The aim is to find the biaxial strain in the (100) plane that brings the volume per atom of HfO2 (C2/m) to 14.55 Å³ within 0.02 Å³. We calculate this with r2SCAN in VASP 6.6.1. We compute this quantity only at -1.6, -0.8, 0, +0.8 and +1.6 %.

We start at +0.8 % and obtain 14.43 Å³. The value so far is too low. Since stretching a crystal usually gives it more volume, the next run uses +1.6 %, which gives 14.54 Å³. This meets the target: +1.6 % gives 14.54 Å³.